This page records a search among 13 crystals that contain palladium for a density of 13.5 g/cm³, within 0.2 g/cm³. Each candidate is calculated in turn with r2SCAN+rVV10 in VASP. The table below gives the known mean atomic mass of every candidate.

```
candidate              mean atomic mass (u)
ScPdSn (half-Heusler)                    90
CuPd (CsCl type)                         85
TiPd3 (Cu3Au type)                       92
Cu3Pd (Cu3Au type)                       74
InCuAgPd (F-43m)                         98
Mg4Pd (Ccce)                             41
InAuPdSn (F-43m)                        134
PdS (P4_2/mmc)                           69
HgPd3 (Cu3Au type)                      130
PdPtS2 (I4_122)                          91
ScPdSb (half-Heusler)                    91
InCu2Pd2SnBi2 (P3m1)                    124
PdSe (P4_2/mmc)                          93
```

The candidates were chosen with the help of a trend seen in earlier results for crystals that contain palladium: where the mean atomic mass is higher, the density is mostly higher as well. The search is started with InCuAgPd. Its density is found to be 10.3 g/cm³. The result is below the target. HgPd3, whose mean atomic mass is higher (130 u), is calculated next, and 13.5 g/cm³ is obtained. This crystal matches the target of 13.5 g/cm³ within the tolerance and is taken as the result of the search.